**Searching among crystals that contain tin for a target maximum zone-centre phonon frequency without LO shift**

Out of 12 crystals that contain tin, we wanted the one whose maximum zone-centre phonon frequency without LO shift is 567 cm⁻¹, give or take 20 cm⁻¹. Each candidate was calculated in turn with PET-OMat-S, using UPET. Earlier calculations give the volume per atom for every candidate, listed here:

| candidate | structure | volume per atom (Å³) |
|---|---|---|
| Si6Ge5Sn | P3m1 | 22.867 |
| Si4GeSn2C5 | Pm | 13.834 |
| Fe2SnPbO6 | P4/mmm | 11.968 |
| ZrSi5SnC5 | P3 | 12.672 |
| CdSn3S4 | Pm-3m | 24.025 |
| Si5Ge6Sn | Pm | 23.107 |
| La3Sn | Cu3Au type | 32.039 |
| BaCuSn3 | I4mm | 27.582 |
| MoSnS4 | Cmmm | 21.834 |
| Au9HgSn2 | C2 | 19.409 |
| Ni2Cu3AgSn2 | R3m | 14.668 |
| HfSnS4 | Imma | 23.982 |

Earlier results for crystals that contain tin show that those with a larger volume per atom mostly have a lower maximum zone-centre phonon frequency without LO shift. That gives a sensible way to choose which candidate to try.

1. The search begins with La3Sn. Its maximum zone-centre phonon frequency without LO shift is 98 cm⁻¹.
2. This is less than the target, which points toward a smaller volume per atom. MoSnS4, with 21.834 Å³, gives 338 cm⁻¹.
3. Drawing a straight line through the last two points, the target should lie near a volume per atom of 12.097 Å³. The closest remaining candidate is Fe2SnPbO6 at 11.968 Å³, which gives 567 cm⁻¹.

This crystal is the answer, since its result is within the tolerance of the target.